How the strain along [110] under uniaxial stress was adjusted to set the volume per atom of MgAl2O4 (spinel)

We searched for the strain along [110] under uniaxial stress at which MgAl2O4 (spinel) had a volume per atom of 9.656 Å³, allowing a deviation of 0.007 Å³. All runs used MACE-MPA-0 in MACE 0.3.16. We restricted ourselves to -1, 0, +1 and +2 %, because no calculations could be carried out at any other setting.

The first run, at 0 %, gave 9.699 Å³.

We were too high at this stage. Since stretching a crystal usually gives it more volume, we moved to -1 %, on the side that should correct this. That run gave 9.653 Å³.

That was close enough, and the search ended here.